Biaxial strain in the (0001) plane as a control on the minimum direct gap of ZrSiC2 (P3m1)

Using LDA in CP2K, we look for the biaxial strain in the (0001) plane that brings the minimum direct gap of ZrSiC2 (P3m1) to 0.492 eV, allowing a tolerance of 0.020 eV. It should be kept in mind that the calculations were restricted to -2, -1, 0, +1 and +2 %.

A first calculation at 0 % gives a value of 0.640 eV.

As the result is too high and the direction of change is not yet known, a second calculation at +2 % follows, giving 0.819 eV.

A straight line through the last two runs reaches the target at about -1.7 %. The nearest available setting is -2 %, which gives 0.492 eV.

That result is close enough to the target, so no further runs are needed. In total the search took three runs.

The following table summarizes each of the runs described above, in order of execution.

\begin{tabular}{lr}
\hline
strain (\%) & minimum direct gap (eV) \\
\hline
0 & 0.640 \\
2 & 0.819 \\
-2 & 0.492 \\
\hline
\end{tabular}